**Crystals of space group I4/mmm screened for density**

The question is which of 10 crystals of space group I4/mmm has a density of 4.88 g/cm³, within 0.40 g/cm³. I calculated the density for one candidate at a time, with SevenNet-l3i5 in SevenNet.

Each candidate's mean atomic mass is already available. I list them below.

| candidate | mean atomic mass (u) |
|---|---|
| Cd4CCl4 | 67.1 |
| Sb2O5 | 46.2 |
| Ni2Pt | 104.2 |
| BaFe2P2 | 62.2 |
| Hf2TiN2O | 74.8 |
| Hf2Hg | 185.9 |
| Li4CuF5 | 18.6 |
| SrPd2Ge2 | 89.1 |
| Ba2Tl2CuO6 | 76.6 |
| Co4NiGe10 | 68.0 |

Earlier results for crystals of space group I4/mmm show that those with a higher mean atomic mass mostly have a higher density. I used that to choose among the candidates. The first candidate is Ni2Pt. Its density comes out as 13.60 g/cm³. That is too high. So the next candidate has a lower mean atomic mass: Li4CuF5, at 18.6 u. It gives 3.22 g/cm³. A straight line through the last two points suggests a mean atomic mass of about 32.3 u. So I took Sb2O5, at 46.2 u, the closest remaining match. That gives 4.04 g/cm³. The linear estimate from the last two results points to a mean atomic mass near 74.5 u. The closest remaining candidate is Hf2TiN2O, with 74.8 u. Its result is 11.20 g/cm³. A straight line through the last two results puts the target at a mean atomic mass of about 49.6 u. BaFe2P2 comes nearest among those left, at 62.2 u. It gives 5.71 g/cm³. I stopped the search after five runs without a match. We were aiming for 4.88 g/cm³. The results and the search rule put the wanted mean atomic mass between 46.2 u and 62.2 u. No candidate left untried has a mean atomic mass in that window. The closest was BaFe2P2, with 5.71 g/cm³.